## Search for a target formation energy among crystals of space group R3

Which of 13 crystals of space group R3 has a formation energy of -1.7062 eV/atom, within 0.1000 eV/atom? The formation energy is calculated for one candidate at a time with PBE in SIESTA. The volume per atom of each candidate, known from earlier calculations, is listed below.

\begin{tabular}{lr}
\hline
candidate & volume per atom (Å³) \\
\hline
ScAlGa2O6 & 10.26 \\
CuAuSn2 & 21.89 \\
Ti3VO6 & 10.47 \\
Co3IrSi3Ge & 12.05 \\
Ni3PtSi4 & 12.50 \\
Nb3AlPtMo3 & 16.51 \\
LiNbMoO6 & 12.22 \\
Co3NiSi4 & 11.06 \\
Li2TaNbS6 & 19.58 \\
NiAuSn2 & 20.68 \\
Ru4Ge3Sn & 15.63 \\
YSc2AlO6 & 11.77 \\
Ti2CrNiO6 & 10.21 \\
\hline
\end{tabular}

In earlier results for crystals of space group R3, those with a larger volume per atom mostly showed a higher formation energy. Candidates are chosen with this in mind.

The first calculation, of LiNbMoO6, yields -2.3068 eV/atom. Since the value is too low, Ru4Ge3Sn follows, with its larger volume per atom of 15.63 Å³. The result is -0.1192 eV/atom. The last two results, joined by a straight line, point to a volume per atom near 13.16 Å³. Among those left, Ni3PtSi4 at 12.50 Å³ is closest, and it gives -0.3707 eV/atom. No untried candidate has a volume per atom between 12.22 Å³ and 12.50 Å³, the interval in which the sought crystal is expected to lie according to the results so far and the rule guiding the search. The search therefore closed with LiNbMoO6 as the closest case, at -2.3068 eV/atom.